A distance to the site's neighbours of 2.660 Å, within 0.005 Å, is targeted for Si3Pb (R3m) by varying the share of Si replaced by As. All runs were made in CP2K with PBE. The available settings are limited to 0, 4.76, 8.33 and 16.67 %.

A first calculation was made at 4.76 %, giving 2.649 Å. This is too low, and from one run the direction to go is not known, so a second run is made at 8.33 %. It gives 2.662 Å. The target of 2.660 Å is thus met within tolerance, and the search stops here. Interpolating between the runs, a value of exactly 2.660 Å is estimated at about 7.78 %.